This section searches 11 crystals that contain aluminium for one with a Young's modulus of 334.9 GPa. A deviation of 10.0 GPa is allowed. Each candidate is calculated separately with PET-OMAD-S+D3(BJ) in UPET 0.3.1.

We begin with known values. The following table gives the volume per atom of each candidate from earlier calculations.

| candidate | structure | volume per atom (Å³) |
|---|---|---|
| ScAlN2 | P4/mmm | 9.7 |
| Sc2AlInN4 | C2/m | 10.6 |
| AlGaIn3As5 | Cm | 25.1 |
| Al6GaAs6P | Imm2 | 21.9 |
| AlGa3B4P4N4 | P-6m2 | 14.0 |
| AlIn4Sb3As2 | R3m | 29.8 |
| Al2In2SbAs2P | P1 | 25.2 |
| AlInAsP | Pmm2 | 23.4 |
| AlGaInN3 | P2_1 | 12.0 |
| AlGaIn4N6 | Pm | 13.7 |
| AlB3Sb2As2 | Cmm2 | 17.6 |

Earlier results for crystals that contain aluminium show a trend. Those with a larger volume per atom mostly have a lower Young's modulus. We use this to guide the choice. The search begins with AlGa3B4P4N4. Its Young's modulus is 139.6 GPa. The value lies below the target. A crystal with a smaller volume per atom is therefore next. This is ScAlN2, at 9.7 Å³. The result is 449.7 GPa. The last two results define a straight line. On this line, the target lies at a volume per atom of about 11.3 Å³. The next candidate is AlGaInN3, with 12.0 Å³. It gives 222.2 GPa. From the last two results, a straight line points to a volume per atom near 10.9 Å³. Among those left, Sc2AlInN4 has the closest value, 10.6 Å³. The calculation gives 329.2 GPa. The target of 334.9 GPa is met within the tolerance. The search over crystals took four runs.